In this example we ask at which biaxial strain in the (0001) plane the volume per atom of Al2FeRuO6 (R3) reaches 10.14 Å³, within 0.01 Å³. We answer the question with calculations using PET-OMat-S in UPET. Only the settings 0, +0.75, +1.5 and +2.25 % are available for the calculations.

At 0 %, the calculated value is 9.87 Å³. The value so far is too low. We know that stretching a crystal usually gives it more volume, so the next setting to try is +1.5 %. It gives 10.05 Å³.

A straight line through the last two results reaches the target at about +2.25 %. The nearest available setting is +2.25 %, which gives 10.14 Å³. This lies within the tolerance, and we stop the search at this point.